Target for NiO (single layer): a maximum atomic spin moment of 0.869 μB, within 0.002 μB. I vary the strain along the line at right angles to a shortest lattice vector under uniaxial stress and calculate each setting with PBEsol in VASP 6.6.1. Runs are possible at -2.4, -1.2, 0, +1.2 and +2.4 % only, so I have to work with those points.

First run at 0 %: 0.850 μB. That is too low, and one run does not tell me which way to move, so I try -2.4 % next. It gives 0.781 μB.

A straight line through the last two runs reaches the target at about +0.7 %. The nearest available setting is +1.2 %, which gives 0.862 μB. Right direction, too small a step. Next run at +2.4 %: 0.868 μB. Close enough to 0.869 μB. I stop the search after four runs.